At which share of Sn replaced by Sr does the bulk modulus of SnTe (rock salt) come to 40.7 GPa, within 0.6 GPa? Calculations with PBEsol in VASP 6.6.1 are used to answer this. Only the settings 0, 25, 50, 75 and 100 % were available for the runs.

At 100 %, the first run yields 35.8 GPa. A value below the target came from the very first run, which used an extreme setting. Only the settings on the opposite side are left, and 75 % is tried next, giving 37.3 GPa. From a linear estimate through the last two runs, the target lies near 18 %, so the next run is at 25 %, the closest setting available. It gives 44.7 GPa. Drawing a straight line through the last two results puts the target at about 52 %. Of the available settings, 50 % is nearest, and it gives 40.5 GPa. That result lies close enough to 40.7 GPa, so no further run is needed.